Adjusting strain along [0001] under uniaxial stress to reach a set volume per atom for LaInO3 (R-3c)

PBEsol calculations in Quantum ESPRESSO 7.5 are used to find at which strain along [0001] under uniaxial stress the volume per atom of LaInO3 (R-3c) equals 13.77 Å³, within 0.02 Å³. The accessible settings are limited to -2, -1, 0, +1 and +2 %, and no intermediate values can be run.

The search starts at 0 %, which gives 13.92 Å³. It is known that stretching a crystal usually gives it more volume. With the current value too high, the search moves to -2 %, and the run returns 13.77 Å³. This is within the tolerance of the target, and the search ends.